The task is to find a crystal with a formation energy of −2.12 eV/atom, within 0.07 eV/atom. There are 11 crystals that contain strontium to choose from. We calculate them one by one with PBE in VASP 6.6.1. Earlier calculations give the volume per atom of each candidate. The table below lists them.

| candidate | structure | volume per atom (Å³) |
|---|---|---|
| SrZrGa4Pd4 | P4mm | 18.90 |
| Sr3Fe4Ni2Ge6 | Immm | 18.06 |
| Sr2NbBiSe6 | P4/mmm | 30.51 |
| SrPt2 | cubic Laves | 20.40 |
| BaSr2Ti3O9 | Cmmm | 12.54 |
| Sr2CdReO6 | Fm-3m | 14.36 |
| SrPt3O4 | Pm-3n | 13.03 |
| SrZrNi4Si4 | P4mm | 15.17 |
| Ba3SrBiSb | Pmmm | 44.08 |
| SrRuO3 | cubic perovskite | 12.48 |
| SrPd3Pt2 | Cmmm | 18.99 |

Earlier results for crystals that contain strontium show a pattern. Those with a larger volume per atom mostly have a higher formation energy. We use this to choose the next candidate.

Our first choice is SrPd3Pt2. The calculated formation energy is −0.47 eV/atom.

This lies above the target. So we move to a smaller volume per atom. BaSr2Ti3O9 has 12.54 Å³ and gives −3.13 eV/atom.

Linear estimate puts the volume per atom at about 14.99 Å³, so SrZrNi4Si4 (15.17 Å³) is next. It gives −0.66 eV/atom.

A linear estimate through the two most recent results gives a volume per atom of about 13.62 Å³. Of the candidates still available, SrPt3O4 lies nearest at 13.03 Å³, and its result is −1.05 eV/atom.

The search ends here without a match. From the results so far and the rule behind the search, the wanted crystal should have a volume per atom between 12.54 Å³ and 13.03 Å³. No untried candidate falls in that range. The closest result was that of BaSr2Ti3O9, at −3.13 eV/atom.